Sought is the volume per atom at which As (bcc) has a pressure of 14 GPa (within 1 GPa). Calculations with r2SCAN in the unnamed plane-wave code are used for this. The runs are restricted to 16.551, 17.304, 18.056, 19.561, 19.764, 21.065 and 21.742 Å³.

The search is started at 19.764 Å³, where -4 GPa results. Because a smaller volume means a higher pressure, a value that is too low indicates on which side the next setting should lie. The setting 17.304 Å³ was taken and yielded 8 GPa.

The linear estimate from the last two runs is about 16.07 Å³. At 16.551 Å³, the closest setting available, 14 GPa is obtained. With this, the target of 14 GPa is met within the tolerance, and the search is ended.